### Finding the strain along [11-20] under uniaxial stress at which SnSb7 (R3m) reaches a target volume per atom

For SnSb7 (R3m), we look for the strain along [11-20] under uniaxial stress that brings the volume per atom to 32.17 Å³, allowing a deviation of 0.01 Å³, and we do so by running SevenNet-0 calculations in SevenNet 0.13.0. The calculations, however, can be carried out only at -0.5, 0, +0.5 and +1 %, so any answer has to come from among these settings.

Our first run is made at 0 % and returns 32.06 Å³.

So far the result is too low. Physics tells us that stretching a crystal usually gives it more volume, and following that hint we move to +0.5 %, where the value comes out at 32.11 Å³.

By a linear estimate from the last two runs, the target should lie at about +1.10 %. The run at +1 %, the nearest setting available, gives 32.17 Å³.

At +1 % we have 32.17 Å³, close enough to 32.17 Å³, and the search is complete after three runs.